The aim here is to find the biaxial strain in the (0001) plane at which KYS2 (R-3m) has an in-plane stress of 1.40 GPa, within 0.20 GPa. The calculations use PW91 in VASP 6.6.1. Keep in mind that results exist only at -1.5, -0.75, +0.75 and +1.5 %.

At -0.75 %, the first result is -0.78 GPa. The value so far is too low. Since more stretching needs more tensile stress, the next setting to try is +1.5 %, which gives 1.46 GPa. That result is within the tolerance, which ends the search. For exactly 1.40 GPa, interpolation between the runs suggests about +1.440 %.